### Si5Sn (P3m1): strain normal to the plane as controlled by biaxial strain in the (0001) plane

Target: a strain normal to the plane of -0.7 % ± 0.1 % for Si5Sn (P3m1). The setting varied is biaxial strain in the (0001) plane, and each run is a PBEsol calculation in GPAW. The available settings are limited to -2.4, -1.2, +1.2 and +2.4 %.

Run 1 is at +2.4 % and gives -1.0 %. It is known that a crystal that is stretched in a plane usually gets thinner across it. As the value at this point was too low, -1.2 % was chosen next and returned 0.6 %. Drawing a straight line through the last two results puts the target near +1.7 %. At +1.2 %, the nearest setting available, the value is -0.5 %. No setting meets the target. The results for the neighbouring settings +1.2 % and +2.4 % lie either side of -0.7 %, but neither falls within the tolerance. The closer of the two is +1.2 %, at -0.5 %, and a straight line between them reaches -0.7 % at about +1.7 %.